# Screening crystals of space group R3m by volume per atom

Task: which of 16 crystals of space group R3m has a volume per atom of 30.907 Å³, within 1.000 Å³? We calculate the volume per atom with PBE in CP2K 2026.2, one candidate at a time. We already know the mean atomic mass of all candidates. The table gives it.

| candidate | mean atomic mass (u) |
|---|---|
| Zn3Cd2S5 | 58 |
| K2Ba3Ca3 | 76 |
| Si3Sn2 | 64 |
| Mn2TeSe | 79 |
| Ta3VMoC5 | 75 |
| SiC3 | 16 |
| GaAuSeS | 94 |
| In4BiAsP2 | 101 |
| SnPb3 | 185 |
| NaNbO3 | 33 |
| CoPdSO | 53 |
| K2ZrAlBO6 | 28 |
| In3BAs2P2 | 71 |
| Ga2CS | 46 |
| AlIn3Sb4 | 107 |
| HgZnTe2 | 130 |

We use a trend from earlier results. In crystals of space group R3m, a higher mean atomic mass usually comes with a larger volume per atom.

The first candidate is K2ZrAlBO6. The calculation gives 14.667 Å³. The result is too low. Next comes a crystal with a higher mean atomic mass. We take Mn2TeSe (79 u) and get 29.620 Å³. The result is too low, so we go to a higher mean atomic mass. The next candidate is In4BiAsP2 (mean atomic mass 101 u). We get 30.671 Å³. This is the crystal we were looking for.